This report covers a search for the share of Se replaced by S that gives Ga2CuPSe2 (I-4m2) a longitudinal speed of sound of 5.8 km/s within 0.1 km/s, based on r2SCAN calculations in the unnamed plane-wave code. Calculations are restricted to the settings 0, 25, 50, 75 and 100 %.

The first run, at 50 %, gives 5.3 km/s. Since the value is too low and one run does not show the trend, the next run is at 0 %. Result: 5.0 km/s.

Moving the other way, to 100 %, gives 5.8 km/s. That meets the target of 5.8 km/s within the set tolerance, so no further runs are needed.